At which pressure does the Young's modulus of AlH3 (R-3c) come to 121.82 GPa, within 2.00 GPa? This was determined from PBEsol calculations in VASP 6.6.1. Within this study, runs can be made at 0, 1.5, 3, 4.5 and 6 GPa and at no other setting.

A first calculation at 0 GPa results in 101.31 GPa. 3 GPa was tried next, because the first run, made at the end of the range of settings, gave a value that was too low and left candidates on one side only. It gave 121.80 GPa. No further settings were tried, as this value falls within the tolerance. The search thus required two runs.